**Finding the pressure that gives Bi (R-3m) a chosen density**

Using PW91 in SIESTA, we look for the pressure at which Bi (R-3m) has a density of 10.408 g/cm³, give or take 0.070 g/cm³. The available settings are 0, 1.5, 3, 4.5 and 6 GPa. Calculations at any other setting cannot be requested.

We start at 0 GPa and obtain 9.351 g/cm³. The next run uses 1.5 GPa. It was chosen because the value so far is too low and because pressure raises the density. The result is 9.790 g/cm³.

The linear estimate from the last two runs is about 3.6 GPa, so the next run is at 3 GPa, the nearest available setting. It gives 10.124 g/cm³. Drawing a straight line through the last two results, we expect the target near 4.3 GPa. We run the closest available setting, 4.5 GPa, and get 10.416 g/cm³. This meets the target within the tolerance, and the search is complete after four runs.